A transverse strain of -0.239 %, within 0.060 %, is targeted for Si2Ge (P-3m1) by varying the strain along [1-100] under uniaxial stress. All runs were made in UPET with PET-MAD-S 1.6. It should be kept in mind that calculations are possible at -2.4, -1.2, +1.2 and +2.4 % and at no other settings.

Starting at +2.4 %, the result is -0.526 %. The value so far is too low. Since a crystal that is stretched in one direction usually shrinks across it, the next run uses +1.2 %, which gives -0.263 %. With this, the tolerance is satisfied and the search was stopped.